## Matching the formation energy to a target across crystals that contain aluminium

Which of 13 crystals that contain aluminium has a formation energy of -0.18 eV/atom, within 0.04 eV/atom? The formation energy is calculated with PET-OMAD-S in UPET 0.3.1, one candidate at a time.

The mean nearest-neighbour distance of each candidate is known from earlier calculations:

```
candidate           mean nearest-neighbour distance (Å)
Al2RhRu (P4/mmm)                                   2.56
Al2PN (P-4m2)                                      2.06
AlGa4InAs6 (Cm)                                    2.46
Al6AsN5 (Pm)                                       1.93
Zr2Al3In3 (P-4m2)                                  2.98
Al2GaSb3 (P3m1)                                    2.65
Mg4AlSb (R-3m)                                     2.80
GaAlN2 (R-3m)                                      2.05
Al2CdTe4 (I-4)                                     2.66
Sc2AlInN4 (P4/mmm)                                 2.10
Al2InBN4 (Pm)                                      1.76
AlInP2 (R-3m)                                      2.58
AlGa (R-3m)                                        2.83
```

Guide for the choice: in earlier results for crystals that contain aluminium, the formation energy was mostly higher where the mean nearest-neighbour distance was larger.

First run: AlGa, giving 0.02 eV/atom.

The result is above the target. We move to a smaller mean nearest-neighbour distance and take Al2GaSb3 (2.65 Å), which gives -0.12 eV/atom.

From the last two results, a linear estimate puts the target near a mean nearest-neighbour distance of 2.57 Å. The next candidate is therefore Al2RhRu, with 2.56 Å. It gives -0.90 eV/atom.

The result is below the target. We move to a larger mean nearest-neighbour distance and take AlInP2 (2.58 Å), which gives -0.18 eV/atom.

This crystal matches the target value -0.18 eV/atom, so the search stops after four runs.